Sought is the one among 12 crystals of space group P-42_1m whose formation energy equals -2.86 eV/atom within 0.10 eV/atom. Each candidate is calculated in turn with r2SCAN using GPAW. For each candidate, the table gives the known mean atomic mass.

| candidate | mean atomic mass (u) |
|---|---|
| YAgTe2 | 112.99 |
| Sr2CdSi2O7 | 37.98 |
| SiGeO4 | 27.45 |
| Na2SrSiS4 | 36.24 |
| Sr2MgSi2O7 | 30.64 |
| GaAgTe2 | 108.20 |
| AlAgTe2 | 97.51 |
| WSe3 | 105.19 |
| NbVO4 | 34.64 |
| Au3Se2 | 149.77 |
| GeSnO4 | 42.56 |
| HfNbO4 | 55.90 |

In earlier results for crystals of space group P-42_1m, those with a higher mean atomic mass were mostly the ones with a higher formation energy. This is used to pick the next candidate.

Starting with Sr2MgSi2O7, the calculation gives -3.20 eV/atom. For GeSnO4, chosen for its higher mean atomic mass of 42.56 u after a result that was too low, the calculation gives -1.81 eV/atom. The last two results, joined by a straight line, point to a mean atomic mass of about 33.56 u. Taking NbVO4 (34.64 u), the closest remaining, gives -2.82 eV/atom. The target of -2.86 eV/atom is met within the tolerance by this crystal, and no further candidates are needed.